Finding a crystal among crystals of three elements that has the wanted band gap

Question: which of 11 crystals of three elements reaches a band gap of 2.26 eV, to within 0.10 eV? Candidates are run one after another with PBE+U in the unnamed code. The crystal structures were relaxed with PBEsol before these calculations. The mean atomic mass is already known for every candidate and is listed below.

<table>
<tr><th>candidate</th><th>mean atomic mass (u)</th></tr>
<tr><td>CaTiO3 (P4mm)</td><td>27.2</td></tr>
<tr><td>HfTi3O8 (Amm2)</td><td>37.5</td></tr>
<tr><td>Sr2MnO4 (I4/mmm)</td><td>42.0</td></tr>
<tr><td>ErZrC2 (R-3m)</td><td>70.6</td></tr>
<tr><td>Zr3HfO8 (Amm2)</td><td>48.3</td></tr>
<tr><td>PbTiO3 (P4mm)</td><td>60.6</td></tr>
<tr><td>SrTiO3 (P4mm)</td><td>36.7</td></tr>
<tr><td>TmInFe2 (Heusler)</td><td>98.9</td></tr>
<tr><td>TmInCu2 (Heusler)</td><td>102.7</td></tr>
<tr><td>Sr2SnO4 (I4/mmm)</td><td>51.1</td></tr>
<tr><td>ErTaC2 (R-3m)</td><td>93.1</td></tr>
</table>

Among crystals of three elements, a higher mean atomic mass has mostly gone with a smaller band gap in earlier results, and the search uses that as a guide.

A first calculation for ErZrC2 gives a band gap of 0.00 eV. Too low. We move to a lower mean atomic mass and try SrTiO3 (36.7 u), which gives 2.40 eV. From the last two results, a straight line suggests a mean atomic mass of roughly 38.7 u. We try HfTi3O8 (37.5 u), the nearest remaining, and get 3.20 eV. That went the wrong way: HfTi3O8 is further from the target, which shows that the mean atomic mass doesn't decide everything. We carry on. Since that is too high, we pick Sr2SnO4, whose mean atomic mass is higher at 51.1 u. Its result is 2.91 eV. The result is above the target, so the next candidate should have a higher mean atomic mass. PbTiO3, with 60.6 u, comes out at 2.32 eV. PbTiO3 meets the target with 2.32 eV, after five runs.